## Search for a target surface energy in a set of films that contain magnesium

Among 12 films that contain magnesium, a crystal with a surface energy of 1.0 J/m², within 0.1 J/m², is sought. The candidates are calculated individually with MACE-MPA-0 in MACE.

The table below lists the mean nearest-neighbour distance of each candidate, taken from previous calculations.

<table>
<tr><th>candidate</th><th>crystal structure</th><th>film</th><th>mean nearest-neighbour distance (Å)</th></tr>
<tr><td>Mg3HgSe2S2(11-20)</td><td>P3m1</td><td>6.2 Å</td><td>2.47</td></tr>
<tr><td>MgHf2O5(001)</td><td>Cmcm</td><td>15.7 Å</td><td>2.00</td></tr>
<tr><td>MgO(001)</td><td>Pm-3n</td><td>3.8 Å</td><td>1.94</td></tr>
<tr><td>MgSnO2(010)</td><td>P2_1/m</td><td>5.3 Å</td><td>2.02</td></tr>
<tr><td>MgReN2(11-20)</td><td>P6_3/mmc</td><td>5.8 Å</td><td>2.03</td></tr>
<tr><td>MgAl(001)</td><td>P2/m</td><td>7.6 Å</td><td>2.90</td></tr>
<tr><td>Mg4ZnO5(010)</td><td>Immm</td><td>4.2 Å</td><td>2.12</td></tr>
<tr><td>CaMgO4(001)</td><td>P2_1/c</td><td>5.2 Å</td><td>1.74</td></tr>
<tr><td>MgZn2CdO4(010)</td><td>Amm2</td><td>8.0 Å</td><td>1.87</td></tr>
<tr><td>MgHg2(100)</td><td>I4/mmm</td><td>3.9 Å</td><td>3.00</td></tr>
<tr><td>Mg2SO(110)</td><td>P4/mmm</td><td>9.7 Å</td><td>2.23</td></tr>
<tr><td>MgZnCd2Te4(010)</td><td>Cm</td><td>9.2 Å</td><td>2.73</td></tr>
</table>

For films that contain magnesium, previous results indicate that the surface energy is mostly lower where the mean nearest-neighbour distance is larger. The choice of candidates is guided accordingly. The search starts with MgReN2(11-20), and the result is 1.2 J/m². The result is too high, so a crystal with a larger mean nearest-neighbour distance is taken next: Mg2SO(110), with a mean nearest-neighbour distance of 2.23 Å. It gives -0.2 J/m². Since the value falls short of the target, the next candidate has a smaller mean nearest-neighbour distance. This is Mg4ZnO5(010) (2.12 Å), which yields 0.7 J/m². The search is concluded without success. On the evidence so far, and following the rule that directed the search, a mean nearest-neighbour distance between 2.03 Å and 2.12 Å would be required. No candidate yet untried lies in that interval. The result nearest to it was 1.2 J/m², obtained for MgReN2(11-20).